The aim of this numerical experiment is to find, among 10 crystals that contain silicon, one whose minimum direct gap is 1.085 eV within 0.100 eV. The minimum direct gap is calculated with BLYP in VASP, one candidate at a time.

For every candidate the mean atomic mass is known in advance, and it is given in the table below.

```
candidate  structure  mean atomic mass (u)
HfSiC2           R3m                  57.6
Si2SnO6         C222                  30.1
SiO2          rutile                  20.0
SiGe            P3m1                  50.4
Si3SnO8         Immm                  27.6
TiSiC2           R3m                  25.0
SiO2          P3_221                  20.0
TiSi2O6         C222                  22.2
TiSiO4         F-43m                  23.3
ZrSiC2           R3m                  35.8
```

Among crystals that contain silicon, a higher mean atomic mass has in earlier results mostly gone together with a smaller minimum direct gap. The search uses this to decide which candidate to try. We begin with TiSiO4, and the calculation gives 4.027 eV. This is too high, so the next candidate should have a higher mean atomic mass. We choose SiGe, whose mean atomic mass is 50.4 u, and obtain 0.321 eV. Since the result lies below the target, we turn to a crystal with a lower mean atomic mass, namely ZrSiC2 at 35.8 u. It gives 1.109 eV. The crystal therefore matches the target within the tolerance and is the one the search was looking for.